### Biaxial strain in the (001) plane needed for a given mean nearest-neighbour distance in Co3Pd2 (R-3m)

The aim is to find the biaxial strain in the (001) plane at which Co3Pd2 (R-3m) has a mean nearest-neighbour distance of 2.556 Å, within 0.001 Å. Method: MEAM in LAMMPS 22 Jul 2025. The available settings are -0.8, 0, +0.8 and +1.6 %, and no others can be run.

First run: +1.6 %, result 2.553 Å. Starting at the extreme setting left a value that is too low. Every remaining setting lies on one side. The next run uses 0 % and gives 2.559 Å.

A straight line through the two latest runs points to about +0.80 %. The run at +0.8 %, closest to it, gives 2.556 Å. This meets the target of 2.556 Å within the tolerance, and the search ends after three runs.

The table gives every run from this text in the order it was made.

| strain (%) | mean nearest-neighbour distance (Å) |
|---|---|
| 1.6 | 2.553 |
| 0 | 2.559 |
| 0.8 | 2.556 |